For Al2O3 (C2/m), the task is to tune the share of Al replaced by Si until the maximum gap near the Fermi level is 3.225 eV, within 0.300 eV. Each setting is calculated with PBEsol in VASP. Only the settings 0, 8.33, 12.5 and 25 % are available for runs.

At 25 %, the starting point, the result is 2.142 eV. The first run already used the setting at the end of the range, and its value came out too low. Only settings on one side remain, so the next run used 8.33 %, which gave 4.083 eV.

From a linear estimate through the last two points, the target lies near 15.7 %. We ran the closest available setting, 12.5 %, and obtained 3.870 eV. We stopped here with no setting inside the tolerance. The results for 12.5 % and 25 %, two neighbouring settings, lie on either side of 3.225 eV. The closest is 12.5 % with 3.870 eV, and a straight line between the two points reaches the target near 17.2 %.